The target is a mean nearest-neighbour distance of 2.6348 Å for NbMoAs4 (C2/m), within 0.0040 Å, and the variable to adjust is the thickness of a film with (100) faces. Each run was a calculation with PBE in VASP. For this part of the report, the only settings that could be modelled were 4.2, 8.4, 12.6 and 16.8 Å.

The first run, at 16.8 Å, gives 2.7141 Å. The first run used the setting at one end of the available range, and the value it gave was too high. This meant that only the settings on one side of it were left to try, so the next run used 12.6 Å, which gave 2.7122 Å. This is closer but still short of the target, so I moved further in the same direction to 8.4 Å, which gives 2.7056 Å. The change was in the right direction but too small, so a run was made further along at 4.2 Å, giving 2.6366 Å. As this falls within the tolerance, no further runs were needed.